Search among crystals that contain silicon for a target minimum direct gap

I looked among 15 crystals that contain silicon for a minimum direct gap of 1.79 eV, within 0.20 eV. The minimum direct gap was calculated for one candidate after another, with PBE0@PBE in GPAW. I had relaxed the crystal structures with r2SCAN before these calculations. The known mean atomic mass of the candidates is as follows.

| candidate | structure | mean atomic mass (u) |
|---|---|---|
| Al2SiO5 | P-1 | 20.3 |
| SiGe | C2/m | 50.4 |
| HfZn4SiO8 | I-4 | 42.6 |
| SiGeO4 | Pmma | 27.5 |
| Si3GeO8 | Pmmm | 23.7 |
| Si2Sn | I-4m2 | 58.3 |
| Si2GeSnO8 | Pm | 31.3 |
| HfSiO4 | I4_1md | 45.1 |
| MgZn2CdSi2O8 | C2 | 32.3 |
| Si2GeSnS8 | P3 | 42.0 |
| SnSiO4 | Cmmm | 35.1 |
| Si7Sn | Cm | 39.4 |
| Si3Ge2SnN8 | C2 | 32.9 |
| Si3Sn | C2/m | 50.7 |
| HfSi3O8 | P3m1 | 32.6 |

I relied on a trend seen in earlier results for crystals that contain silicon: where the mean atomic mass is higher, the minimum direct gap mostly falls.

A first run for Al2SiO5 gives 8.59 eV. That is too high, so I turned next to a crystal with a higher mean atomic mass: SiGe, whose mean atomic mass is 50.4 u. It gives 1.61 eV. This crystal meets the target of 1.79 eV, and I ended the search here.